At which biaxial strain in the (11-20) plane does the density of VGa3O7 (R3m) reach 4.690 g/cm³, within 0.007 g/cm³? I answer this question with r2SCAN calculations in the unnamed code. For this question, I am limited to -1, 0, +1 and +2 %.

I start with a run at 0 % and obtain 4.731 g/cm³. My result is too high at this point. Since stretching a crystal usually lowers its density, the next setting should be +2 %. It gives 4.643 g/cm³. If I draw a straight line through the last two results, it meets the target near +0.9 %. I run the closest available setting, +1 %, and obtain 4.687 g/cm³. The result is close enough to the target, so I end the search after three runs.